The question: which of 11 crystals that contain titanium has a formation energy of -0.3545 eV/atom, within 0.0400 eV/atom? We calculate the formation energy with PET-OMat-S in UPET, one candidate at a time.

Earlier calculations give us the mean nearest-neighbour distance of every candidate, listed below.

| candidate | structure | mean nearest-neighbour distance (Å) |
|---|---|---|
| Ti2SiCN2 | P3m1 | 2.035 |
| TiCo6SiGe5 | P-6m2 | 2.417 |
| ZrHfTi2Mo8 | P3m1 | 2.764 |
| TiZn | CsCl type | 2.725 |
| Ti2AlMoC2 | P6_3mc | 2.221 |
| TiTaC2 | R3m | 2.062 |
| ZrHfTiPdSi4 | Pm | 2.530 |
| Ti2NbVSi4 | Pmm2 | 2.563 |
| TiNb2N3 | P2/m | 2.167 |
| Ti3MoN2 | Imm2 | 2.034 |
| HfTiC2 | R-3m | 2.232 |

The choice is guided by earlier results for crystals that contain titanium, in which those with a larger mean nearest-neighbour distance mostly have a higher formation energy. Our first calculation, for Ti2AlMoC2, gives -0.6672 eV/atom. Since the result is below the target, we pick TiCo6SiGe5, with a larger mean nearest-neighbour distance of 2.417 Å. Result: -0.3466 eV/atom. So this is the crystal we wanted, and the search ends here.